Which of 13 crystals of three elements has a minimum optical phonon frequency of 129.27 cm⁻¹, within 4.00 cm⁻¹? We calculate the minimum optical phonon frequency one candidate at a time with PET-OMat-S in UPET. The table below lists the bulk modulus of each candidate from earlier calculations.

```
candidate     structure  bulk modulus (GPa)
Zr4HfN5            I4/m               240.2
InPd2Sb          Pmn2_1                90.8
In4As3P             R3m                50.2
LaPtSb     half-Heusler                86.3
PdBiSb              P-1                55.3
TaNbW2           P4/mmm               231.1
PdRuSi2          P2_1/m               168.9
NiAgRu2          I4/mmm               206.2
SrZrN2             R-3m               145.2
GdLuTe2            R-3m                58.4
Co3SiGe            Cmcm               182.9
MgGeAs2          Pna2_1                50.6
TiWAs2             Imm2               154.6
```

We choose candidates using a trend from earlier results for crystals of three elements: where the bulk modulus is higher, the minimum optical phonon frequency is mostly higher.

Our first calculation, for SrZrN2, yields 38.38 cm⁻¹.

This is too low, so we move to a crystal with a higher bulk modulus: Zr4HfN5, with 240.2 GPa. It gives 126.65 cm⁻¹.

This is the crystal we look for, and no further candidates are needed.